Target: a density of 13.1 g/cm³ ± 0.3 g/cm³, among 12 crystals that contain hafnium. Each density is calculated individually with WC in GPAW.

For all candidates, the mean atomic mass is known in advance:

```
candidate          structure  mean atomic mass (u)
BaSrHfTiO6             F-43m                  54.7
HfO2                fluorite                  70.2
HfPbO3      cubic perovskite                  86.7
HfSnS4                  Imma                  70.9
HfTiNb2Ge8              C222                  82.8
HfNiSn          half-Heusler                 118.6
CaHfS3                   R32                  62.9
HfTaC                   P3m1                 123.8
Zr2HfTiN2               Amm2                  72.8
Y2Hf2O7                Fd-3m                  58.8
HfNiGe          half-Heusler                 103.3
ZrHfN2                P4/mmm                  74.4
```

In earlier results for crystals that contain hafnium, the density is mostly higher where the mean atomic mass is higher. The search relies on this within these crystals.

The first candidate is Zr2HfTiN2, with a density of 8.2 g/cm³.

Below the target, so the search turns to a higher mean atomic mass. HfNiGe, at 103.3 u, yields 10.5 g/cm³.

Since the value is too low, we choose HfTaC, whose mean atomic mass is higher at 123.8 u. The result is 14.0 g/cm³.

From a linear estimate, the target lies at a mean atomic mass of about 118.5 u. Among the candidates left, HfNiSn is closest with 118.6 u, giving 10.7 g/cm³.

The search ends here without a match. The results so far and the search rule put the wanted crystal at a mean atomic mass between 118.6 u and 123.8 u, but none of the untried candidates falls in that range. The closest result was that of HfTaC, at 14.0 g/cm³.